Which of these 14 crystals of two elements has a density of 6.56 g/cm³, within 0.30 g/cm³? We'll check them one by one, using PBE in GPAW 26.7.0. Here's the mean atomic mass of each candidate. That part is known already.

| candidate | mean atomic mass (u) |
|---|---|
| OsSi (NiAs type) | 109.2 |
| HfOs (CsCl type) | 184.4 |
| RbH (rock salt) | 43.2 |
| SnP (NiAs type) | 74.8 |
| Ge3C (P6_3mc) | 57.5 |
| CaCu5 (P6/mmm) | 59.6 |
| TaMo7 (P2/m) | 106.6 |
| NiC (rock salt) | 35.4 |
| Ti3Sn (Cu3Au type) | 65.6 |
| V3Ga (Cmmm) | 55.6 |
| Ag2Bi (P6/mmm) | 141.6 |
| Ru11Mo (Pmm2) | 100.6 |
| PtGe (NiAs type) | 133.9 |
| Ge2Sn (I-4m2) | 88.0 |

Here is a useful trend. Among crystals of two elements, when the mean atomic mass is higher, the density is mostly higher too. Earlier results show this. We follow it. Start with OsSi. It comes out at 12.25 g/cm³. That's above the target. We go for a lower mean atomic mass: V3Ga, with 55.6 u. Result: 6.62 g/cm³. That matches 6.56 g/cm³. This is the one. It took two runs.